Volume per atom of BP (zinc blende) as a function of strain along [111] under uniaxial stress

Sought here is the strain along [111] under uniaxial stress at which BP (zinc blende) attains a volume per atom of 11.54 Å³, within 0.01 Å³, as calculated with MACE-MPA-0 in MACE. Runs are restricted to -0.75, 0, +0.75 and +1.5 %, and no intermediate settings can be computed.

A first run at 0 % results in 11.61 Å³.

It is known that stretching a crystal usually gives it more volume. As the current value is too high, the next setting is -0.75 %, and it gives 11.54 Å³.

This lies within the tolerance, and the search ends here.